Which biaxial strain in the (0001) plane gives Ti8Al4CN3 (P-3m1) a volume per atom of 13.604 Å³, to within 0.030 Å³? This is determined by calculations with CHGNet 0.3.0 in the chgnet package. Calculations are limited to -2, -1, 0, +1 and +2 %.

Run 1, at -1 %: 13.297 Å³. The current value is too low. Since stretching a crystal usually gives it more volume, the next run uses +1 %, which gives 13.587 Å³. That meets the target of 13.604 Å³. Search complete.